Dependence of the band gap of MgF2 (rutile) on biaxial strain in the (001) plane

For MgF2 (rutile), the biaxial strain in the (001) plane yielding a band gap of 6.751 eV to within 0.010 eV is sought. PBE+D3 calculations with Quantum ESPRESSO are used for this purpose. Structural relaxation was performed separately, using PBE, before the properties were computed. The search was confined to the discrete settings -1.6, -0.8, 0, +0.8 and +1.6 %.

An initial run at +0.8 % yields 6.816 eV.

A value above the target is obtained, so a second point is required to establish the trend. At +1.6 %, 6.758 eV results. This result is within the tolerance, so the search was concluded.